The lattice parameter a of W (bcc) as a function of pressure

For W (bcc), the lattice parameter a depends on the pressure. We look for the setting that gives 3.1663 Å, within 0.0020 Å, using rSCAN in GPAW. Not every setting can be computed. The runs are limited to 0, 4, 8 and 12 GPa.

We start at 8 GPa. The result is 3.1421 Å.
Here the result is too low. Since pressure usually shortens the lattice parameters, we can tell where to look rather than guess. The next run uses 0 GPa, and it yields 3.1677 Å.
The result lies within the tolerance, so no further runs are needed.